Target strain normal to the plane of ZrTi2N3 (I4/mmm) and the corresponding biaxial strain in the (001) plane

A strain normal to the plane of −0.52 %, within 0.09 %, was sought for ZrTi2N3 (I4/mmm) by varying the biaxial strain in the (001) plane. All runs were performed with r2SCAN in the unnamed code. The settings available for the runs are limited to -2, -1, +1 and +2 %.

A first run was made at +2 % and gave −0.91 %. Because a crystal that is stretched in a plane usually gets thinner across it, a value that is too low indicates on which side the next setting should lie. Accordingly, −1 % was tried, with a result of 0.48 %. A straight line through the last two runs reaches the target at about +1.2 %. The nearest available setting, +1 %, gave −0.47 %. The value agrees with the target of −0.52 % within the tolerance, and the search was therefore stopped after three runs.